This memo reports a search for the share of As replaced by Sn at which Al8SbAs7 (C2) has a distance to the site's neighbours of 2.685 Å, to within 0.005 Å. All runs use SevenNet-l3i5 in SevenNet. Runs are available only at 0, 3.57, 7.14 and 14.29 %.

Run 1 was made at 0 % and gave 2.500 Å. The first run used the setting at one end of the range, and its value came out too low. Only settings on one side remain, so 7.14 % is next. It gives 2.674 Å. The last step went the right way but not far enough, so 14.29 %, further on, is next. It gives 2.686 Å. The result meets the target (2.685 Å) within tolerance. Search complete. For reference, interpolation gives about 13.69 % as the setting for exactly 2.685 Å.